**Which biaxial strain in the (001) plane gives MnFeNi5Pd (P4/mmm) the wanted volume per atom**

Search for MnFeNi5Pd (P4/mmm): at what biaxial strain in the (001) plane is the volume per atom equal to 11.565 Å³, within 0.010 Å³? Each run is a PET-OMat-S calculation in UPET 0.3.1. Runs are available only at -2.25, -1.5, -0.75 and 0 %.

Starting at −2.25 % gives 11.463 Å³. Current value: too low. It is known that stretching a crystal usually gives it more volume. That points to −1.5 %, which gives 11.569 Å³. Result: −1.5 %, with 11.569 Å³. This meets the target.